### Identifying a crystal with a required c-axis product of resistivity and mean free path among crystals of space group P4/mmm that contain palladium

The aim of this search is to identify, among 12 crystals of space group P4/mmm that contain palladium, one whose c-axis product of resistivity and mean free path equals 12.82 ×10⁻¹⁶ Ω m² to within 0.40 ×10⁻¹⁶ Ω m². Each candidate was calculated individually with VASP at the PBEsol level. The following table lists, for each candidate, the Fermi velocity established in earlier calculations.

| candidate | mean Fermi velocity (×10⁵ m/s) |
|---|---|
| PdRu | 4.104 |
| PdRh | 3.593 |
| InCuPd2 | 6.468 |
| PdPt3 | 3.282 |
| InAuPd2 | 6.356 |
| Pd2SiGe | 6.631 |
| Co2NiPd | 2.763 |
| CoPd | 3.232 |
| In2Pd | 9.767 |
| Ni3Pd | 2.382 |
| FePd3 | 4.540 |
| AlCuPd2 | 7.121 |

Earlier results for crystals of space group P4/mmm that contain palladium show that those with a higher Fermi velocity mostly have a larger c-axis product of resistivity and mean free path, and this trend was used to guide the choice of candidates. The calculation for PdPt3, the first candidate, gives 4.25 ×10⁻¹⁶ Ω m². The value lies below the target. The next candidate, AlCuPd2, has a higher Fermi velocity of 7.121 ×10⁵ m/s and yields 13.01 ×10⁻¹⁶ Ω m². This is the crystal sought, identified after two runs.